Using PBE in SIESTA 5.4.2, we calculated the band gap for one candidate at a time in order to find which of 15 crystals that contain yttrium reaches 1.041 eV within 0.200 eV.

For reference, the previously calculated formation energy of each candidate is given in the table.

| candidate | formation energy (eV/atom) |
|---|---|
| La5YO9 (P3m1) | -3.49 |
| Y2TiAlO6 (P4/mmm) | -3.14 |
| YSc3N (Pm-3m) | -0.64 |
| YAlCo3Si (P6_3/mmc) | -0.53 |
| YSc2Al2N5 (R3m) | -1.66 |
| Y2ScNbO7 (Cm) | -3.35 |
| YTiO3 (Pnma) | -3.31 |
| YMnSe3 (P6_3/mmc) | -1.13 |
| YGaO3 (C2/m) | -2.73 |
| LaY3Al8 (C2/m) | -0.53 |
| La2LuYO6 (Pm) | -3.59 |
| KYF4 (R-3m) | -3.86 |
| YNbO4 (P-4m2) | -3.02 |
| LuYAgOs (F-43m) | -0.30 |
| Y6ScInN8 (C2/m) | -1.69 |

Earlier data for crystals that contain yttrium suggest that the formation energy and the band gap vary in opposite directions: where the formation energy is higher, the band gap is mostly smaller. The choice of candidates followed this pattern.

For the first candidate, LuYAgOs, the calculation gave 0.000 eV. With the result below the target, the search moved to YMnSe3, whose formation energy is lower at -1.13 eV/atom, and obtained 0.000 eV. Since the value was too low, Y6ScInN8 was calculated next, its formation energy of -1.69 eV/atom being lower. The result was 0.514 eV. The result lies below the target. The next candidate, YGaO3, has a lower formation energy (-2.73 eV/atom) and gave 2.695 eV. On the basis of the results obtained so far and the rule that guided the search, the sought crystal should have a formation energy between -2.73 eV/atom and -1.69 eV/atom. None of the untried candidates falls within this range. The closest value found was that of Y6ScInN8, at 0.514 eV.